### Finding the thickness of a film with (10-10) faces that gives AgCl (wurtzite) the wanted electron affinity

So, for AgCl (wurtzite), we're looking for the thickness of a film with (10-10) faces where the electron affinity comes out at 3.567 eV, within 0.070 eV. Each run is a PBEsol calculation in GPAW with local orbitals. Our options for the calculation are 3.6, 7.3, 10.9 and 14.6 Å. Any answer has to be one of these.

We start at 14.6 Å and get 5.013 eV. Look at where we started: an end of the range, and the value was already too high. Only one direction is left, so we go to 10.9 Å, which gives 4.967 eV. We moved toward the target but fell short. Continuing in the same direction to 7.3 Å gives 4.820 eV. Still short of the target after that step, so the next run goes further, to 3.6 Å. It gives 3.570 eV. Here the result is inside the tolerance, and the search is done after four runs.